The question here is which of 12 crystals that contain tin has a minimum direct gap of 2.31 eV, to within 0.10 eV. I calculated the minimum direct gap of the candidates one after another with PBE, using VASP 6.6.1. All calculations start from structures that I relaxed previously with PBEsol. I list below the mean atomic mass of each candidate, which is known in advance.

| candidate | mean atomic mass (u) |
|---|---|
| Sn3N4 (P31c) | 58.88 |
| GeSnTeSe (R3m) | 99.48 |
| PtSn3SeS7 (R3m) | 71.22 |
| Hf2SnO6 (Immm) | 63.52 |
| LaTaSn2O6 (Pmm2) | 65.33 |
| SrCaTiSnO6 (Pmmm) | 39.03 |
| Sr2HfSnO6 (I4/m) | 56.84 |
| TiSnO4 (P-3m1) | 38.43 |
| Cd2SnO4 (Pbam) | 58.22 |
| Li2SnN2 (P-3m1) | 32.12 |
| HfSnPb2O6 (Pmm2) | 80.76 |
| ZrSnO3 (R3m) | 51.59 |

The choice of candidates was guided by earlier results for crystals that contain tin, in which a higher mean atomic mass was mostly accompanied by a smaller minimum direct gap.

I began with Sn3N4 and found a minimum direct gap of 0.37 eV.

With the result too low, I selected Li2SnN2, which has a lower mean atomic mass of 32.12 u. It yielded 2.30 eV.

This crystal is therefore the one I was looking for.